Share of O replaced by S required for a target volume per atom in Na2O (antifluorite)

This record addresses the following question: at which share of O replaced by S does the volume per atom of Na2O (antifluorite) reach 22.642 Å³, within 0.500 Å³? The answer is determined by calculations with PBE in VASP. The search is restricted to the computed settings, namely 0, 25, 75 and 100 %.

A first calculation at 0 % gives 14.572 Å³. A value that is too low at the outermost setting leaves only one direction open. This was the outcome of the first run, and the search continued with 25 %, which gave 16.811 Å³. On a straight line through the last two results, the target lies at approximately 90 %. At 100 %, the closest available setting, the value is 23.636 Å³. As 25 % and 100 % give values on either side of the target, the next run is at 75 %, with a result of 21.292 Å³. The search ends without a match. Settings 75 % and 100 % are neighbours, and their results bracket 22.642 Å³, yet both fall outside the tolerance. Linear interpolation places the target at roughly 89 %. The nearest result is that of 100 %, namely 23.636 Å³.